Tuning the Sommerfeld coefficient of TiVN2 (R-3m) by biaxial strain in the (0001) plane

Target: a Sommerfeld coefficient of 2.17 mJ/(K²·mol of atoms) for TiVN2 (R-3m), within 0.02 mJ/(K²·mol of atoms). Setting varied: biaxial strain in the (0001) plane. Method: PBEsol+DMFT in w2dynamics 1.1.5 on the bands of Quantum ESPRESSO 7.5. The structures used here were first relaxed with r2SCAN. The tabulated values were then calculated on those fixed structures. The calculations assume a paramagnet at 600 K. Keep in mind that the calculations are available at -2.25, -1.5, -0.75 and 0 % and at no other settings.

At -0.75 %, the result is 2.39 mJ/(K²·mol of atoms). Too high. One run is not enough to know which way to go, so the next run is at -2.25 %. It gives 2.08 mJ/(K²·mol of atoms). Drawing a straight line through the last two results, the target falls at about -1.81 %. The nearest setting we can use is -1.5 %. It gives 2.18 mJ/(K²·mol of atoms). That meets the target within the tolerance, which ends the search after three runs.